Using PET-OMat-S+D3(BJ) in UPET, we determine the pressure at which Ga2TeS2 (I4_1md) attains a lattice parameter c of 9.731 Å, to within 0.020 Å. We compute this quantity only at 0, 1, 2 and 4 GPa.

Starting at 2 GPa, we obtain a value of 9.862 Å.

So far the value is too high. The known trend that pressure usually shortens the lattice parameters points toward 4 GPa, and the run there produces 9.718 Å.

This run satisfies the tolerance and completes the search.